Search among 14 crystals that contain selenium for an effective hole mass of 0.482 mₑ within 0.050 mₑ, calculating one candidate at a time with PBE+D3(BJ) in VASP. The minimum direct gap of each candidate is known from earlier calculations.

```
candidate,minimum direct gap (eV)
ZrSnSe3S (P3m1),0.9
SeS (P2),1.1
GaInSe2 (P6_3mc),0.4
SeF4 (P2_12_12_1),4.1
MoTeSe (P6_3mc),1.3
W2SeS3 (Pmn2_1),1.3
AlPSe4 (I222),1.3
Zr2Hf2Se3S5 (Cm),0.4
In2SeS (P6_3mc),0.6
MgIn2Se4 (R-3m),0.4
Ga2In2TeSe3 (Cm),0.3
Sb4Se3SI4 (Pm),1.4
MoTeSe (P-3m1),1.3
WMoSe4 (Pmma),1.1
```

Among crystals that contain selenium, a larger minimum direct gap has mostly gone with a larger effective hole mass in earlier results. The choice follows this.

First candidate: SeS, effective hole mass 0.559 mₑ.

To bring the result down, ZrSnSe3S was tried, having a smaller minimum direct gap of 0.9 eV. It gives 0.510 mₑ.

That meets the target. The search ends with this crystal after two runs.